### Finding the thickness of a film with (110) faces that gives NbP (I4_1md) a chosen mean nearest-neighbour distance

In this part I wanted to find out at which thickness of a film with (110) faces the mean nearest-neighbour distance of NbP (I4_1md) reaches 2.4709 Å, within 0.0010 Å. To answer this I ran calculations with PET-OMAD-S in UPET 0.3.1. I could only run the calculations at 3.5, 5.9, 8.2 and 10.6 Å.

My first run, at 8.2 Å, gave 2.4678 Å.

The first result was too low. To see which direction would bring it up, I also calculated at 3.5 Å and got 2.4445 Å.

The last step went the wrong way, so I went to 10.6 Å on the other side. This gave 2.4714 Å.

That is close enough to the target of 2.4709 Å, and the search ended after three runs.

The table below lists all of my runs in the order I made them.

```
thickness (Å)  mean nearest-neighbour distance (Å)
8.2                                         2.4678
3.5                                         2.4445
10.6                                        2.4714
```